Of 10 crystals that contain aluminium, which reaches a Young's modulus of 194.8 GPa, within 7.0 GPa? Calculations with MACE-MPA-0 in MACE answer this, one candidate at a time.

Earlier calculations give the mean nearest-neighbour distance for each candidate, as follows.

| candidate | structure | mean nearest-neighbour distance (Å) |
|---|---|---|
| LuScAl2O6 | P-3m1 | 1.93 |
| Al3CuAg | R3m | 2.69 |
| AlAg6Sn | Pmm2 | 2.89 |
| Li4AlGa3O8 | C2 | 1.86 |
| Al2Ir | P4/mmm | 2.55 |
| Al2InCu3O6 | C2/m | 1.91 |
| Al8CoNi4Pt | P2/m | 2.43 |
| Al2SbP | Cm | 2.45 |
| Al7GaCu4 | R3m | 2.50 |
| Ti2Cr2AlN3 | P6_3mc | 2.10 |

Earlier results for crystals that contain aluminium show that a larger mean nearest-neighbour distance mostly goes with a lower Young's modulus. This guides the choice of candidates. Al3CuAg is calculated first and gives 78.0 GPa. The value lies below the target, so Ti2Cr2AlN3 is chosen for its smaller mean nearest-neighbour distance, 2.10 Å. It yields 271.3 GPa. The last two results, joined by a straight line, suggest a mean nearest-neighbour distance of about 2.33 Å. The nearest candidate still available is Al8CoNi4Pt at 2.43 Å. It gives 199.2 GPa. Result for Al8CoNi4Pt: 199.2 GPa. This meets the target of 194.8 GPa.